The question here is what pressure brings the lattice parameter c of SiGe5N8 (Pm) to 8.08 Å, to within 0.01 Å. Calculations with PBE in GPAW answer it. Calculations were possible at 0, 5, 10 and 20 GPa, and at no other settings.

Starting point 10 GPa, result 7.95 Å.

The value so far is too low. Since pressure usually shortens the lattice parameters, the next run goes to 0 GPa, which gives 8.08 Å.

Good enough. The search ends here, after two runs in total.